The task is to find the biaxial strain in the (0001) plane at which CuS (P6_3mc) has a density of 4.71 g/cm³, to within 0.01 g/cm³. The calculations use r2SCAN+D3(BJ)-ATM in the unnamed code. The runs were limited to -2.4, -1.2, 0, +1.2 and +2.4 %, and any answer has to be chosen from among these settings.

We begin at -2.4 %, where the calculation gives 4.76 g/cm³. Because stretching a crystal usually lowers its density, a result that is too high tells us which side to search on. The next run uses 0 % and gives 4.66 g/cm³.

The last two results, joined by a straight line, reach the target at about -1.2 %. Taking the nearest available setting, -1.2 %, gives 4.71 g/cm³. That result is close enough to the target of 4.71 g/cm³, and no further runs are needed.